At which pressure does CdF2 (fluorite) have a lattice parameter a of 5.3389 Å? A deviation of up to 0.0030 Å is accepted. The search uses r2SCAN calculations run in VASP. Runs are possible only at the following settings: 0, 1.5, 3 and 4.5 GPa.

The first setting is 0 GPa. It yields 5.4036 Å. The current value is too high. It is known that pressure usually shortens the lattice parameters. The next setting is chosen on that basis. The run uses 3 GPa. It gives 5.3596 Å. A straight line through the last two runs reaches the target at about 4.4 GPa. The nearest available setting is 4.5 GPa. It gives 5.3391 Å. This value is within the tolerance around the target of 5.3389 Å. The search is complete after three runs.